Which of these 12 crystals of space group P-43m reaches an elastic constant C44 of 89 GPa? A miss of up to 5 GPa is allowed. We compute the elastic constant C44 of one candidate after another, using PET-MAD-S 1.6 in UPET 0.3.1. Earlier calculations give the mean nearest-neighbour distance of each candidate. They are listed below.

```
candidate    mean nearest-neighbour distance (Å)
Y4P2Se3                                     2.75
Si7C                                        2.12
AlGa3Bi4                                    2.75
GaIn3Sb4                                    2.74
Al4AsP3                                     2.39
Ta3SiGe4                                    2.46
Si3SnC4                                     1.95
Ge5C3                                       2.08
YGa3N4                                      2.01
Ti4PdPt3Si4                                 2.54
Hf4PdPt3Ge4                                 2.64
NbCu3S4                                     2.33
```

Among crystals of space group P-43m, a larger mean nearest-neighbour distance mostly goes with a lower elastic constant C44. We use this to choose the next candidate. Start with Hf4PdPt3Ge4. The calculated elastic constant C44 is 75 GPa. Too low. The next candidate should have a smaller mean nearest-neighbour distance. We take Ti4PdPt3Si4 (2.54 Å), which gives 88 GPa. With 88 GPa, Ti4PdPt3Si4 is on target. We needed two runs.